At which strain along [100] under uniaxial stress does the transverse strain of LaGa2Ag3O6 (C2/m) reach -0.502 %, within 0.050 %? We answer this with PBEsol calculations in the unnamed code. We can run the calculation at -2, -1, +1 and +2 %, but not at any other setting.

Starting from -1 %, the calculation returns 0.266 %.
The current result is too high, and a crystal that is stretched in one direction usually shrinks across it. The search accordingly continues with +2 % and obtains -0.487 %.
With this, the target is met and the search is complete.